## Using the strain along [111] under uniaxial stress to reach a target density for HfN (rock salt)

In this example, the question is at which strain along [111] under uniaxial stress the density of HfN (rock salt) reaches 13.69 g/cm³, within 0.01 g/cm³. To answer it, we run calculations with r2SCAN in GPAW 26.7.0. For this question, the allowed settings are -1.2, 0, +1.2 and +2.4 %. A run at any other setting is not possible.

To begin, a run at 0 % yields 13.76 g/cm³. So far the value is too high. Since stretching a crystal usually lowers its density, the next setting should lie on the side this points to, so we try +2.4 %. It gives 13.63 g/cm³. Next, we draw a straight line through the last two points. It meets the target near +1.3 %, so we run at +1.2 %, the closest setting, and get 13.69 g/cm³. Since this lies within the tolerance, no further runs are needed.

The table below lists every run described above, in the order in which it was made.

```
strain (%),density (g/cm³)
0,13.76
2.4,13.63
1.2,13.69
```